To find a crystal with a mean nearest-neighbour distance of 1.8749 Å, within 0.0400 Å, candidates from a set of 11 crystals that contain bismuth are calculated one by one. The calculations use PET-OMat-S+D3(BJ) in UPET.

Below, the candidates are listed with their mean atomic mass, which did not need to be calculated for the search.

```
candidate	structure	mean atomic mass (u)
Al4Bi2O9	Pbam	44.66
BiBrO	P4/nmm	101.63
Sc2AlBiO6	R3	42.19
Bi4TeSe5	Cm	135.84
Ag2BiAsS4	C2/m	78.49
Ca2BiI	P3m1	104.01
Bi2Sb2Se3S3	R3m	99.46
Bi2Sb4Te6Se3	C2/m	127.17
LaBiS2O	P4/nmm	85.60
NbBiCl8	C2/m	58.55
Bi2Se3	Pnma	130.97
```

Among crystals that contain bismuth, earlier results suggest that a higher mean atomic mass mostly goes with a larger mean nearest-neighbour distance. The search uses this to choose the next candidate.

The search begins with Bi4TeSe5, which gives 2.9209 Å. To bring the result down, the search picks a crystal with a lower mean atomic mass: Al4Bi2O9 (44.66 u). It gives 1.8625 Å. It matches the target of 1.8749 Å, so the search ends here.